Calculations with r2SCAN in VASP, performed for one candidate at a time, were used to find which of 13 crystals that contain zirconium has a band gap of 1.046 eV, within 0.200 eV. Prior to these calculations, all structures were relaxed with PBE+D3(BJ).

Already known for all candidates, the mean atomic mass is shown below.

| candidate | mean atomic mass (u) |
|---|---|
| ZrWSe4 (P-6m2) | 98.49 |
| ZrP2H2O6 (P-3m1) | 22.83 |
| ZrGePb2O6 (Pmm2) | 67.42 |
| Zr2Te3Se (P3m1) | 107.37 |
| ZrHf2S6 (R-3) | 71.17 |
| ZrHf2S6 (C2/m) | 71.17 |
| Zr2TiTaSe8 (C2/m) | 86.92 |
| Zr2Pt3Se10 (P-3m1) | 103.83 |
| ZrSeS (P-6m2) | 67.42 |
| ZrHfV2S8 (C2/m) | 52.34 |
| ZrO2 (CdI2 type) | 41.07 |
| Zr3Se2S4 (P-3m1) | 62.21 |
| ZrSnSe3S (Cm) | 79.82 |

Guided by earlier results for crystals that contain zirconium, candidates were chosen on the basis that a higher mean atomic mass mostly goes with a smaller band gap among them.

1. The first candidate, ZrO2, gives a band gap of 4.402 eV.
2. Next, ZrSnSe3S was chosen for its higher mean atomic mass of 79.82 u, since the previous value was too high. It yields 0.615 eV.
3. Being too low, the value calls for a lower mean atomic mass. For ZrHf2S6 (R-3), with 71.17 u, the result is 1.085 eV.

Since its value matches the target of 1.046 eV within the tolerance, this crystal is the one that was looked for.